The target is a lattice parameter c of 11.917 Å for Cd3SnTe2S2 (P4/mmm), within 0.008 Å. To find the pressure that gives it, runs with r2SCAN in the unnamed code were made. For this search, the permitted settings are 0, 0.5, 1 and 2 GPa and no others.

Starting at 1 GPa, the calculation yields 11.834 Å.

Because pressure usually shortens the lattice parameters, a value that is too low calls for a move toward 0 GPa. The run there gives 11.918 Å.

That is close enough to 11.917 Å, so the search stops after two runs.

About 0.012 GPa would give exactly 11.917 Å, interpolating between the runs.